**Search over biaxial strain in the (001) plane for a target volume per atom of Ti8Al4CN3 (P2/m)**

The aim is a volume per atom of 13.43 Å³ for Ti8Al4CN3 (P2/m), within 0.03 Å³, and the biaxial strain in the (001) plane needed for it is determined by calculation (PET-OMAD-S, UPET). Runs are possible at 0, +1, +2 and +3 % and at no other settings.

A first run was made at 0 %, giving 13.04 Å³.

The value obtained so far is too low. Since stretching a crystal usually gives it more volume, the next run is made with +1 %, which gives 13.23 Å³.

A linear estimate from the last two runs places the target near +2.1 %. The closest available setting is +2 %, where 13.42 Å³ was obtained.

This agrees with the target of 13.43 Å³ within the tolerance. The search is therefore completed, after three runs.